Aim: to find the biaxial strain in the (0001) plane at which the band gap of SnS2 (CdI2 type) reaches 1.07 eV, within 0.01 eV. Method: LDA calculations in GPAW 26.7.0. Before these calculations, all structures were relaxed with PBE+D3(BJ). Only the settings -1.6, -0.8, 0, +0.8 and +1.6 % are available for the calculations.

At 0 % the first result is 1.03 eV.

The result lies below the target. A single run cannot indicate the direction of change, so a second is made at +0.8 %, returning 0.94 eV.

Since the last step increased the distance to the target, the search turns to the other side, at -0.8 %, where the result is 1.09 eV.

No setting meets the tolerance. The target of 1.07 eV lies between the results for the neighbouring settings -0.8 % and 0 %, but neither result is close enough. The nearer is -0.8 %, with 1.09 eV. A straight line between the two results reaches the target at about -0.53 %.

All calculations performed are summarised in the following table, in chronological order.

| strain (%) | band gap (eV) |
|---|---|
| 0 | 1.03 |
| 0.8 | 0.94 |
| -0.8 | 1.09 |